Finding the biaxial strain in the (111) plane that gives GaP (zinc blende) the phonon-limited electron mobility at 300 K I want

The question is at which biaxial strain in the (111) plane the phonon-limited electron mobility at 300 K of GaP (zinc blende) reaches 251 cm²/(V s), within 3 cm²/(V s), and PBEsol calculations in Quantum ESPRESSO are used to find it. For the mobility, the bands were fitted to HSE06 in VASP, and the electron–phonon couplings come from a GGA in Quantum ESPRESSO. Only -3, -2, -1 and 0 % are available as settings for the runs.

Starting at 0 %, the calculation yields 278 cm²/(V s). The first run used the setting at the very end of the range, and its result was too high, so the search continued with the settings on the only side left, beginning with -2 %. It gave 213 cm²/(V s). A linear estimate from the last two results points to roughly -0.8 %. Running at -1 %, the nearest setting to that, gives 250 cm²/(V s). That falls within the tolerance, so no further runs are needed.